# Selection by net spin moment per atom within crystals that contain iridium

The task is to identify, among 9 crystals that contain iridium, one with a net spin moment per atom of 0.141 μB within 0.020 μB. Calculations with r2SCAN in VASP are carried out for one candidate at a time. Structural relaxation had been carried out in advance with PBEsol, and the resulting geometries were used as given.

Earlier calculations give the following values of the density of states near the Fermi level for the candidates.

| candidate | structure | DOS within 0.2 eV of the Fermi level (states/eV per atom) |
|---|---|---|
| Mn2Ir7 | P-31m | 0.78 |
| CoNi2Ir3Si3 | I-4m2 | 0.85 |
| Al2CoIr | P4/mmm | 0.21 |
| CoIr2 | CdI2 type | 0.94 |
| NdIr3B2 | P6/mmm | 0.18 |
| Co2NiIr | P-6m2 | 0.78 |
| CaIrO3 | Cmcm | 0.28 |
| Al4Co2NiIr | P4/mmm | 0.32 |
| Sr2IrSnO6 | P4/mmm | 0.22 |

Within crystals that contain iridium, earlier results suggest that the net spin moment per atom is mostly larger where the density of states near the Fermi level is higher. The candidates are chosen with this in mind.

The search started from CoNi2Ir3Si3, for which the calculated net spin moment per atom is 0.325 μB. The result lies above the target. Accordingly, Mn2Ir7 was selected, whose density of states near the Fermi level of 0.78 states/eV per atom is lower. Its calculation yielded 0.673 μB. Against expectation, the value for Mn2Ir7 lies further from the target, so the density of states near the Fermi level cannot account for everything. The search is continued nonetheless. Because the result is too high, a candidate with a lower density of states near the Fermi level followed, namely Al4Co2NiIr with 0.32 states/eV per atom. The calculated value is 0.139 μB. This crystal is therefore the one sought, and the search is concluded after three runs.